### Screening of crystals that contain silicon for a prescribed density

Target: density of 10.1 g/cm³, tolerance 0.2 g/cm³. Candidates: 11 crystals that contain silicon. Method: PBE. Program: CP2K. Calculations are made one candidate at a time. Known values of mean atomic mass for all candidates:

| candidate | structure | mean atomic mass (u) |
|---|---|---|
| Zr2Si | I4/mcm | 70 |
| HfTi3Si8 | Amm2 | 46 |
| TaSiGe2 | P-4m2 | 89 |
| PtIr3Si4 | P4mm | 111 |
| HfMoSi | Pnma | 101 |
| Ti3VSi2Ge2 | Pmmm | 49 |
| CaPd2Si2 | Fmmm | 62 |
| Ti2Pt2SiGe | P-4m2 | 98 |
| Hf2TaNbSi4 | Pmmm | 93 |
| HfSi2SnO8 | Pm | 40 |
| TiMoSi2 | Pmmm | 50 |

The choice is guided by earlier results for crystals that contain silicon: in these, the density is mostly higher where the mean atomic mass is higher. Run 1, Ti3VSi2Ge2: 5.4 g/cm³. The value is too low. Ti2Pt2SiGe, with its higher mean atomic mass of 98 u, is calculated next and yields 9.3 g/cm³. The two most recent results, on a straight line, reach the target at a mean atomic mass of approximately 108 u. Calculated next: PtIr3Si4 (111 u), with 12.9 g/cm³. Assuming a linear relation between the last two points gives 101 u. The remaining candidate closest to this in mean atomic mass is HfMoSi (101 u). Its value is 10.1 g/cm³. The value lies within the tolerance around the target of 10.1 g/cm³, so this crystal is the one sought.